At which biaxial strain in the (0001) plane does the mean nearest-neighbour distance of TiSiC2 (P3m1) reach 1.9103 Å, to within 0.0008 Å? We answer this with r2SCAN calculations in GPAW. We can run the calculations at -2, -1, 0, +1 and +2 %, and at no other settings.

We start at +1 % and obtain 1.9223 Å. Because stretching a crystal usually moves its atoms apart, a value that is too high calls for −1 % next. This run gives 1.9144 Å. A straight line through the two latest results hits the target at about −2.0 %. The closest setting is −2 %, with a result of 1.9104 Å. This meets the target of 1.9103 Å within the tolerance, so no further runs are needed. In total the search took three runs.